**Adjustment of the transverse strain of AlGaSbAs (R3m) by strain along [0001] under uniaxial stress**

The following runs, performed with LDA in Quantum ESPRESSO 7.5, seek the strain along [0001] under uniaxial stress that brings the transverse strain of AlGaSbAs (R3m) to -0.39 %, with a tolerance of 0.04 %. Calculations are available only at the following settings: -2, -1, +1 and +2 %.

The first run, at +1 %, gives -0.21 %.

So far the result is too high. It is known that a crystal that is stretched in one direction usually shrinks across it. The search therefore moves to +2 %, which yields -0.39 %.

This value meets the target of -0.39 % within the tolerance, which concludes the search.